### Matching the strain normal to the plane of Si2GeSnO8 (C2) to a goal through the biaxial strain in the (100) plane

The question here is at which biaxial strain in the (100) plane the strain normal to the plane of Si2GeSnO8 (C2) reaches -0.49 %, within 0.10 %. We answer it with MACE-MPA-0 calculations in MACE. The available settings are limited to -2.4, -1.2, +1.2 and +2.4 %.

Our first try is at -1.2 %, which gives 0.45 %. Our current value is too high, and a crystal that is stretched in a plane usually gets thinner across it. The search therefore moves to +2.4 %, which gives -1.06 %. The last two runs, joined by a straight line, put the target at roughly +1.0 %. At +1.2 %, the closest setting to that, the result is -0.50 %. The result is close enough to the target, so we are done after three runs.